**Finding a crystal with a chosen shear modulus among crystals of space group R-3m**

Question: which of 9 crystals of space group R-3m has a shear modulus of 56 GPa, within 2 GPa? The shear modulus is calculated one candidate at a time with PBE in SIESTA.

Earlier calculations give the volume per atom of each candidate:

| candidate | volume per atom (Å³) |
|---|---|
| Ti2Al3 | 16.99 |
| CdSnS2 | 23.18 |
| Ca4Li2CdAg | 27.87 |
| GaN | 12.53 |
| NiO | 9.22 |
| MgZnSe2 | 20.53 |
| LiCoO2 | 8.26 |
| LiInSe2 | 22.42 |
| GaP | 21.36 |

The choice of candidates follows a trend seen earlier for crystals of space group R-3m. Those with a larger volume per atom mostly have a lower shear modulus.

1. First candidate: CdSnS2, shear modulus 27 GPa.
2. The result is too low. Moving to a smaller volume per atom, Ti2Al3 at 16.99 Å³ gives 55 GPa.

That is within the tolerance around the target of 56 GPa, so this crystal is the answer. The search took two runs.